# Tuning the formation energy of Sc2GeSe4 (I-4m2) by share of Se replaced by S

Using PBE in GPAW, we looked for the share of Se replaced by S at which the formation energy of Sc2GeSe4 (I-4m2) comes to −1.237 eV/atom, allowing a deviation of 0.008 eV/atom. The available runs are restricted to 0, 25, 50, 75 and 100 %, and intermediate settings were not computed.

At 100 %, the starting point, the result is −1.371 eV/atom. With the first run at an extreme setting giving too low a value, there was only one way to go, and 50 % was run next, giving −1.275 eV/atom. The last two runs, joined by a straight line, suggest roughly 30 %, and the nearest setting we could use, 25 %, yields −1.239 eV/atom. This is within the tolerance, which ends the search after three runs.

The table below lists all runs described above, in the order in which they were made.

| share replaced (%) | formation energy (eV/atom) |
|---|---|
| 100 | −1.371 |
| 50 | −1.275 |
| 25 | −1.239 |